### Choosing among crystals of space group R-3m to match a set transverse speed of sound

The aim is to find a crystal among 9 crystals of space group R-3m whose transverse speed of sound is 2.27 km/s, accurate to 0.20 km/s. Candidates are run one at a time with PET-OMAD-S in UPET.

Below, each candidate is listed with its known mean atomic mass.

| candidate | mean atomic mass (u) |
|---|---|
| ZrV2B6 | 28.7 |
| Li4AgCl5 | 31.3 |
| InTlS2 | 95.8 |
| MgHfP2 | 66.2 |
| K3Cu3P2 | 46.2 |
| ZrTa2B6 | 57.6 |
| Ba2SbCl | 108.0 |
| Sr2InTlCd4 | 118.0 |
| Ti2NbB6 | 28.2 |

Previous results for crystals of space group R-3m point to a trend: a higher mean atomic mass mostly comes with a lower transverse speed of sound. The search follows this trend.

We start with K3Cu3P2, which gives 1.89 km/s.

This is below the target, so we move to a crystal with a lower mean atomic mass, namely Li4AgCl5 (31.3 u), which gives 2.40 km/s.

That makes this the crystal we were after, and the search is complete.